### Finding the thickness of a film with (10-10) faces at which MgTe (wurtzite) reaches a target minimum direct gap

The question addressed here is which thickness of a film with (10-10) faces brings the minimum direct gap of MgTe (wurtzite) to 2.41 eV, to within 0.01 eV, and it is answered by a series of PBE calculations with VASP 6.6.1. Runs are available at 4, 8, 12 and 16 Å and at no other setting.

At 4 Å, the starting point of the search, the result is 2.84 eV. The extreme setting used in the first run produced a value that was too high, which leaves only one side of the range open. The run with 12 Å follows and gives 2.41 eV. That is close enough to the target, so the search stops at this point, having taken two runs.